Calculations with PET-MAD-S 1.6 in UPET 0.3.1 were used to locate the share of In replaced by Al at which the mean nearest-neighbour distance of In2SbP (Cm) came to 2.5353 Å, within 0.0090 Å. Only the settings 0, 25, 50, 75 and 100 % were available for the calculations.

We started at 100 % and obtained 2.4558 Å. With the first result too low at an end of the available range, all remaining candidates lay on a single side. 75 % was tried next and gave 2.4768 Å. A straight line through the last two runs reached the target at about 5 %. The nearest available setting, 0 %, gave 2.6270 Å. Drawing a straight line through the last two points gave an estimate of about 46 %. The nearest available setting was 50 %, which gave 2.5071 Å. Because the target lay between the results at 0 % and 50 %, the search continued at 25 %, which gave 2.5409 Å. The target of 2.5353 Å was thus met within the tolerance, and no further runs were made.

The runs described above were made in the order shown below.

<table>
<tr><th>share replaced (%)</th><th>mean nearest-neighbour distance (Å)</th></tr>
<tr><td>100</td><td>2.4558</td></tr>
<tr><td>75</td><td>2.4768</td></tr>
<tr><td>0</td><td>2.6270</td></tr>
<tr><td>50</td><td>2.5071</td></tr>
<tr><td>25</td><td>2.5409</td></tr>
</table>